Among 13 crystals that contain molybdenum, we seek one with a degree of spin polarisation near the Fermi level of 12 % to within 3 %, calculating the degree of spin polarisation near the Fermi level with PBE in SIESTA 5.4.2 for one candidate at a time. Previously computed values of the volume per atom are collected for all candidates in the following table.

| candidate | structure | volume per atom (Å³) |
|---|---|---|
| HfMoS4 | P-4m2 | 19.018 |
| MnMo | Cmmm | 13.812 |
| Ca2TiMoO6 | I4/m | 11.844 |
| CrMoO6 | P4/mmm | 13.041 |
| Ag3Mo | Fm-3m | 17.276 |
| PdMoSi | half-Heusler | 17.408 |
| K2MoCl6 | Fm-3m | 26.639 |
| Cs2MoCl6 | Fm-3m | 31.859 |
| Al3Mo | Cu3Au type | 15.321 |
| Zn2CoMo | P4/mmm | 13.743 |
| MnMoO4 | Cmmm | 10.780 |
| MoO2 | P4_2/mnm | 11.168 |
| TaNbMnMo3 | R3m | 16.381 |

Previous results for crystals that contain molybdenum reveal a positive correlation: those with a larger volume per atom mostly exhibit a higher degree of spin polarisation near the Fermi level. This informs the order of evaluation.

The initial calculation, for Ag3Mo, returns a degree of spin polarisation near the Fermi level of 59 %. As this exceeds the target, a crystal with a smaller volume per atom is chosen next: MnMoO4, with 10.780 Å³, which gives 13 %. This crystal therefore meets the criterion of 12 %, and the search concludes after two runs.